### Worked exercise: searching crystals of four elements for a given effective electron mass

There are 10 candidates, all of them crystals of four elements. We want one with an effective electron mass of 0.19 mₑ, accurate to 0.04 mₑ. The calculations use PBE, run in VASP.

Earlier calculations provide one number per candidate, the band gap. The table shows them.

```
candidate,band gap (eV)
Hf2SiGeO8 (C2/m),1.5
Ca2ZnCdO4 (Pm),1.5
AlGa3In2P6 (C2),1.3
Cs2LiSbBr6 (Amm2),0.6
PbBPF10 (P-62m),5.9
Lu4HfSe4O4 (C2/m),0.9
ZnBe3Se3S (R3m),2.6
Sc3InBN5 (R3m),0.8
Ba2LaSbO6 (R-3),3.8
TaNb2VO10 (P1),1.6
```

Earlier results give us a guide for crystals of four elements. The band gap and the effective electron mass mostly rise together in them. So a larger band gap points to a larger effective electron mass.

1. First we take TaNb2VO10. Its effective electron mass is 1.48 mₑ.
2. The result exceeds the target. The next candidate should have a smaller band gap. We take Cs2LiSbBr6, whose band gap is 0.6 eV, and obtain 0.14 mₑ.
3. A linear estimate from the last two results suggests a band gap of about 0.6 eV. Among those left, Sc3InBN5 is nearest, at 0.8 eV. Its result is 0.50 mₑ.

Consider the range that the search rule and the earlier results allow. The wanted band gap lies between 0.6 eV and 0.8 eV. We check the untried candidates against this range. None of them falls inside it. The best result remains 0.14 mₑ, obtained for Cs2LiSbBr6.